### Finding the strain along [11-20] under uniaxial stress at which GeSeS (P3m1) has the required volume per atom

The aim is to find the strain along [11-20] under uniaxial stress at which the volume per atom of GeSeS (P3m1) comes to 19.935 Å³, within 0.010 Å³, using LDA calculations in CP2K 2026.2. Calculations can be carried out only at the following settings: -2, -1, 0, +1 and +2 %.

At +1 %, the first run gives 20.052 Å³. It is known that stretching a crystal usually gives it more volume. With the current value too high, the search moves to 0 %, and the run returns 19.994 Å³. Drawing a straight line through the last two results points to about -1.0 %. At -1 %, the nearest setting available, the result is 19.941 Å³. This meets the target of 19.935 Å³ within the tolerance, and no further runs are needed after three runs.